Screening films that contain aluminium for a specified ionisation energy

The question was which of 10 films that contain aluminium has an ionisation energy of 5.92 eV, within 0.03 eV. The ionisation energy was calculated with HSE06@PBE in GPAW, for one candidate at a time. Structural relaxation had been carried out beforehand with PBE. Earlier calculations have already provided the band gap of every candidate. These values are listed here:

\begin{tabular}{lrrr}
\hline
candidate & crystal structure & film & band gap (eV) \\
\hline
Al2GaAs2P(010) & Cm & 10.0 Å & 1.582 \\
Al3GaO6(100) & – & 12 Å, Ga at the surface & 5.288 \\
GaAlAs2(100) & P-4m2 & 6.1 Å & 0.920 \\
Al3GaAs3P(010) & Cm & 10.0 Å & 1.506 \\
Al2InN3(11-20) & P3m1 & 4.9 Å & 1.826 \\
Al2InP3(100) & Cmc2\_1 & 6.0 Å & 2.036 \\
Al5GaAs4P2(010) & Cm & 18.0 Å & 1.651 \\
Al2InAs3(11-20) & P3m1 & 6.2 Å & 1.043 \\
AlGaTlP3(010) & Imm2 & 4.0 Å & 2.078 \\
AlInAsP(11-20) & R3m & 8.2 Å & 1.982 \\
\hline
\end{tabular}

The candidates were chosen with the help of earlier results for films that contain aluminium, in which a larger band gap mostly goes together with a higher ionisation energy.

The search was started with Al3GaAs3P(010), which gave 5.72 eV. Too low, so the search moved to a larger band gap, choosing Al2InN3(11-20) at 1.826 eV. It gave 5.90 eV. This agrees with the target of 5.92 eV within the tolerance, and the search was concluded with this crystal. In total, two runs were made.